We sought the shear strain between [0001] and [1-100] at which the mean nearest-neighbour distance of HfTa2SiC2 (P3m1) reaches 2.2784 Å, within 0.0010 Å, using PBE calculations in GPAW 26.7.0. Runs can be carried out only at 0, +1.5, +3 and +4.5 %, with no intermediate settings.

A first calculation at 0 % gives a value of 2.3020 Å. With the first run placed at one end of the range of settings and its result too high, all remaining candidates lie on a single side. Among them, +3 % comes next, and it gives 2.2858 Å.

According to a linear estimate from the last two runs, the target is reached at about +4.4 %. At +4.5 %, the closest available setting, we find 2.2781 Å. This agrees with the target of 2.2784 Å within the tolerance, and the search therefore ends here.

The table below lists all of the runs described above, in the order in which they were carried out.

| strain (%) | mean nearest-neighbour distance (Å) |
|---|---|
| 0 | 2.3020 |
| 3 | 2.2858 |
| 4.5 | 2.2781 |